Li2Te (antifluorite): setting the band gap by pressure

Goal: find the pressure at which the band gap of Li2Te (antifluorite) reaches 2.68 eV, within 0.01 eV. Calculations with r2SCAN+rVV10 in VASP 6.6.1 are used to answer this. Of all possible settings, only 0, 1.5, 3 and 4.5 GPa can be used in a run.

At 0 GPa, the first calculation returns 2.85 eV. With the starting run at the edge of the range and its value too high, all remaining candidates lie on one side. Result for 1.5 GPa: 2.79 eV. From the last two runs, a linear estimate gives roughly 4.2 GPa. The closest setting that can be run is 4.5 GPa, and it yields 2.68 eV. Close enough to 2.68 eV. Done after three runs.